Identifying, among crystals with the rock-salt structure, a crystal with a specified transverse speed of sound

To find a crystal with a transverse speed of sound of 2.477 km/s, within 0.100 km/s, among 13 crystals with the rock-salt structure, the candidates are calculated successively with PBE in VASP. The table below lists the volume per atom of each candidate, taken from earlier calculations.

```
candidate  volume per atom (Å³)
YN                         14.7
LaAs                       29.7
TlBr                       38.8
NaCl                       23.1
SnS                        25.0
YP                         22.8
EuSe                       28.3
YBi                        31.7
InS                        23.0
YAs                        24.7
CuO                         9.6
YSb                        29.9
TiC                        10.2
```

Among crystals with the rock-salt structure, a larger volume per atom has in earlier results mostly gone together with a lower transverse speed of sound. The search draws on this tendency. For YAs, the first candidate, the calculation yields 3.050 km/s. Since the value exceeds the target, the next candidate should have a larger volume per atom. The choice falls on EuSe (28.3 Å³), which gives 2.186 km/s. Drawing a straight line through the two most recent results, the target corresponds to a volume per atom of approximately 27.1 Å³. The closest remaining candidate is SnS, at 25.0 Å³, which gives 2.471 km/s. Accordingly, this is the crystal that was looked for, and no further candidates need be examined.